Among 8 crystals of space group Cmmm, one with a mean nearest-neighbour distance of 2.09 Å (tolerance 0.03 Å) is sought. Candidates are calculated one after the other with optB88-vdW in Quantum ESPRESSO.

Known values of the mean atomic mass for the candidates are collected in this table.

```
candidate  mean atomic mass (u)
AgMo                     101.91
ZnAu3                    164.07
NbAg                     100.39
CuAu3                    163.61
Ge3PbO8                   46.09
Sn3PbO8                   57.61
AgW                      145.86
AgAu3                    174.69
```

For crystals of space group Cmmm, previous results indicate that the mean nearest-neighbour distance is mostly larger where the mean atomic mass is higher. This trend is used to choose candidates.

A first calculation, for AgAu3, yields 2.93 Å. This is too high, so a crystal with a lower mean atomic mass is next: Sn3PbO8, whose mean atomic mass is 57.61 u. It gives 2.09 Å. This is the crystal that was looked for, so the search ends here.